### Finding the biaxial strain in the (010) plane at which Ta4WMo3N8 (C2/m) reaches a given density

At which biaxial strain in the (010) plane does Ta4WMo3N8 (C2/m) have a density of 13.03 g/cm³, within 0.02 g/cm³? The calculations below, done with r2SCAN in VASP, answer this. The available settings for runs are 0, +0.75, +1.5 and +2.25 %, and no others.

The first run, at +1.5 %, gives 12.80 g/cm³. The value so far is too low. Since stretching a crystal usually lowers its density, the next run was +0.75 %, which gave 12.91 g/cm³.

Drawing a straight line through the last two results puts the target near -0.07 %. I ran the nearest setting, 0 %, and got 13.03 g/cm³. That is close enough to 13.03 g/cm³, so no further runs are needed.